## A search among calcium-doped crystals for a wanted change in volume per atom

We seek, among 15 calcium-doped crystals, a crystal with a change in volume per atom of 0.82 %. A deviation of 0.20 % is accepted. Each candidate is calculated separately with r2SCAN, using VASP 6.6.1. We begin with known results. Earlier calculations provide the distance to the site's neighbours of each candidate, as listed below.

```
candidate	crystal structure	defect	mean distance to neighbours (Å)
YSb	zinc blende	Ca-doped, cell of 32 atoms	3.1407
Cs2NaLaCl6	Fm-3m	Ca-doped, cell of 40 atoms	2.6938
SrZrPI	R3m	Ca-doped, cell of 28 atoms	2.8016
SnO2	P4_2/mnm	Ca-doped, cell of 24 atoms	2.2492
ScAl3O6	R3	Ca-doped, cell of 40 atoms	2.2797
CdSe	wurtzite	Ca-doped, cell of 36 atoms	2.8093
BaAlSi	P-6m2	Ca-doped, cell of 24 atoms	3.5069
ZnO	wurtzite	Ca-doped, cell of 36 atoms	2.1991
Sr2GeS4	P2_1/m	Ca-doped, cell of 28 atoms	2.9928
Ga3AgAs2Se2	P-4m2	Ca-doped, cell of 32 atoms	2.8056
MgO	rock salt	Ca-doped, cell of 54 atoms	2.2207
InAs	zinc blende	Ca-doped, cell of 32 atoms	2.8168
YGa3	Cu3Au type	Ca-doped, cell of 32 atoms	2.9980
LiNbO3	R3c	Ca-doped, cell of 40 atoms	2.2686
KLaTi2O6	P4/mmm	Ca-doped, cell of 40 atoms	2.7645
```

We draw on earlier results for calcium-doped crystals. In these, a larger distance to the site's neighbours usually comes with a smaller change in volume per atom. The search is guided accordingly.

A first calculation, for Ca-doped SrZrPI, gives a change in volume per atom of -0.90 %.

This is too low. The next candidate should have a smaller distance to the site's neighbours. We take Ca-doped ScAl3O6, with a distance to the site's neighbours of 2.2797 Å. It gives 1.03 %.

This is too high. The next candidate should have a larger distance to the site's neighbours. We take Ca-doped Cs2NaLaCl6, with a distance to the site's neighbours of 2.6938 Å. It gives 0.87 %.

The search is complete after three runs. This is the crystal sought.